This report covers a search for the biaxial strain in the (001) plane that gives ZnTe (zinc blende) a longitudinal speed of sound of 3.921 km/s within 0.005 km/s, based on PBEsol calculations in Quantum ESPRESSO. No settings other than -3.6, -2.4, -1.2 and 0 % can be run.

A first run at 0 % gives a value of 3.829 km/s. With -2.4 %, the next run gives 3.899 km/s. This follows from the first run, which used the outermost setting and returned a value that was too low, so only one side of the range was left to search.

A straight line through the two latest points meets the target near -3.2 %, so -3.6 % is chosen. Result: 3.924 km/s. That meets the target of 3.921 km/s within the set tolerance, so no further runs are needed.